Calculations with PET-OMat-S+D3(BJ), run in UPET 0.3.1, are used here to find the biaxial strain in the (001) plane that brings the volume per atom of Zn2TeSe (Pm) to 24.80 Å³ within 0.04 Å³. Runs are possible at -2.25, -1.5, -0.75 and 0 %, and at no other settings.

A first calculation is made at 0 %. It returns 25.33 Å³.

The result so far is too high, and physics points the way: stretching a crystal usually gives it more volume. Moving accordingly to −1.5 % gives 24.81 Å³. With that, the target of 24.80 Å³ is met within the tolerance after two runs.